TaNbCo6 (P4/mmm): strain along [001] under uniaxial stress required for a specified volume per atom

Target: a volume per atom of 11.59 Å³ for TaNbCo6 (P4/mmm), within 0.01 Å³. Setting varied: strain along [001] under uniaxial stress. Each run is calculated with PBEsol in VASP 6.6.1. Calculations can be performed at 0, +1.5, +3 and +4.5 % only.

The search starts at 0 %, where the result is 11.52 Å³. +3 % is chosen next because the value is too low and stretching a crystal usually gives it more volume. The calculation returns 11.65 Å³. Drawing a straight line through the last two results puts the target near +1.6 %. The next run uses +1.5 % and gives 11.58 Å³. This is within the tolerance of the target, and the search ends after three runs.